To find which of 13 crystals that contain palladium has a density within 0.300 g/cm³ of 9.067 g/cm³, I calculated the candidates in turn with PBEsol, using SIESTA. The table below gives the mean atomic mass of each candidate, known before the search.

| candidate | structure | mean atomic mass (u) |
|---|---|---|
| Li2PdSe2 | Immm | 56 |
| HfAlPd2 | P4/mmm | 105 |
| LiPd | CsCl type | 57 |
| AuPd3Pt | Pmmn | 142 |
| CoPdSn2 | Pnnm | 101 |
| NiPdTeS | P3m1 | 81 |
| Zr3Pd5 | P4/mmm | 101 |
| Pd3Bi2Te2 | R-3m | 142 |
| Zn4Ni2PdPt | Pmmm | 85 |
| Co2Pd | I4/mmm | 75 |
| LiPd | WC type | 57 |
| AuPd | P4/mmm | 152 |
| Fe5Co4Pd | P4/mmm | 62 |

I chose with one rule in mind: for crystals that contain palladium, earlier results show the mean atomic mass and the density mostly rise together, so a higher mean atomic mass points to a higher density. The first candidate was AuPd. Its density is 15.973 g/cm³. That was too high. I tried Co2Pd next, with a mean atomic mass of 75 u, which is lower, and found 10.406 g/cm³. A linear estimate from the two latest results gives a mean atomic mass near 56 u. I picked Li2PdSe2, whose mean atomic mass of 56 u is closest, and found 4.431 g/cm³. The last two points, on a straight line, suggest a mean atomic mass of about 71 u. Among those left, Fe5Co4Pd is nearest with 62 u. It came out at 8.973 g/cm³. So this is the crystal I was looking for, and I stopped after four runs.